### How a crystal with a target maximum zone-centre phonon frequency without LO shift is picked out from crystals that contain selenium

The question is which of 11 crystals that contain selenium has a maximum zone-centre phonon frequency without LO shift of 550.2 cm⁻¹, within 7.0 cm⁻¹. It is answered by calculating the maximum zone-centre phonon frequency without LO shift of the candidates one by one, with GFN1-xTB in tblite 0.8.0. The table below gives the mean nearest-neighbour distance for each candidate, as obtained in earlier calculations.

| candidate | structure | mean nearest-neighbour distance (Å) |
|---|---|---|
| TiMoSe2S2 | P-6m2 | 2.49 |
| BeSe | zinc blende | 2.23 |
| TaMo3Se8 | P-6m2 | 2.58 |
| W2Mo2SeS7 | P3m1 | 2.44 |
| NbMo3Se8 | Pmm2 | 2.56 |
| LiW6Se8 | R-3 | 2.54 |
| TaWMo2Se8 | P-6m2 | 2.56 |
| WMoSe4 | Pmmn | 2.54 |
| W2Mo2SeS7 | Cm | 2.43 |
| ZrTi3Se8 | P-4m2 | 2.49 |
| WMoSe2S2 | P3m1 | 2.48 |

The choice of candidates can be guided by earlier results for crystals that contain selenium. In those, the maximum zone-centre phonon frequency without LO shift was mostly lower when the mean nearest-neighbour distance was larger. The first candidate is W2Mo2SeS7 (P3m1), for which a maximum zone-centre phonon frequency without LO shift of 447.6 cm⁻¹ is obtained. A smaller mean nearest-neighbour distance should bring the value up, so BeSe is chosen, with 2.23 Å. Its result is 553.3 cm⁻¹. With this crystal the target is reached, so no further candidates need to be calculated.